The task is to find, among 12 crystals of space group C2, one with a minimum direct gap of 3.520 eV, to within 0.100 eV. Each candidate needs its own PBE calculation in VASP. For each candidate you already know the mean atomic mass, as listed here.

| candidate | mean atomic mass (u) |
|---|---|
| LaTa2AlS8 | 65.4 |
| GaAlAs2 | 61.6 |
| Na6TaNbO16 | 27.8 |
| MgZn3Si2Sn2N8 | 39.1 |
| NaLiC2 | 13.5 |
| HfSiSn2O8 | 47.7 |
| K6TaNbS16 | 42.6 |
| Al3As2PO12 | 25.2 |
| YSc4InN6 | 39.0 |
| LiScAs2O7 | 28.5 |
| K6TaNbO16 | 31.9 |
| K6TaNbSe16 | 73.8 |

The choice follows a trend from earlier results for crystals of space group C2. Where the mean atomic mass is higher, the minimum direct gap is mostly smaller.

The search begins with HfSiSn2O8. The calculation yields a minimum direct gap of 3.100 eV. Since the value falls short of the target, K6TaNbS16 comes next, with a lower mean atomic mass of 42.6 u. It gives 0.908 eV. The result for K6TaNbS16 moves away from the target, against the rule of thumb, so the mean atomic mass is not all that counts. The search continues. To raise the value, you take Al3As2PO12, with a lower mean atomic mass (25.2 u), and obtain 4.152 eV. A straight line through the last two results puts the target at a mean atomic mass of about 28.6 u. Of the candidates left, LiScAs2O7 comes nearest with 28.5 u, and it gives 3.554 eV. The value is close enough to 3.520 eV, so this crystal is the answer.